We look for the strain along [1-100] under uniaxial stress at which ZrHfN2 (P-6m2) has a volume per atom of 11.675 Å³, within 0.010 Å³, using PBEsol in VASP. The set of possible settings is limited to -1.6, -0.8, 0, +0.8 and +1.6 %.

At -0.8 %, the first result is 11.515 Å³. The current result is too low. We know that stretching a crystal usually gives it more volume, so we move to 0 %, and the value there is 11.566 Å³. From the last two runs, a linear estimate places the target at about +1.71 %. At +1.6 %, the nearest available setting, we obtain 11.675 Å³. That is close enough to the target of 11.675 Å³, and the search stops.